Which biaxial strain in the (001) plane gives Hf2Pd (I4/mmm) a product of resistivity and mean free path of 12.32 ×10⁻¹⁶ Ω m²? The tolerance is 0.02 ×10⁻¹⁶ Ω m². Runs with r2SCAN in the unnamed plane-wave code settle this. Only the settings -1, -0.5, 0, +0.5 and +1 % are available for runs.

Starting at −0.5 % gives a value of 12.06 ×10⁻¹⁶ Ω m².

This is too low. One run does not show which way to go. A second run at +0.5 % gives 12.26 ×10⁻¹⁶ Ω m².

A linear estimate from the last two runs puts the target near +0.80 %. The run is made at +1 %, the closest setting. The result is 12.33 ×10⁻¹⁶ Ω m².

The result matches the target of 12.32 ×10⁻¹⁶ Ω m² within the tolerance. The search stops after three runs.

The table below lists all runs in the order in which they were made.

<table>
<tr><th>strain (%)</th><th>resistivity × mean free path (×10⁻¹⁶ Ω m²)</th></tr>
<tr><td>−0.5</td><td>12.06</td></tr>
<tr><td>0.5</td><td>12.26</td></tr>
<tr><td>1</td><td>12.33</td></tr>
</table>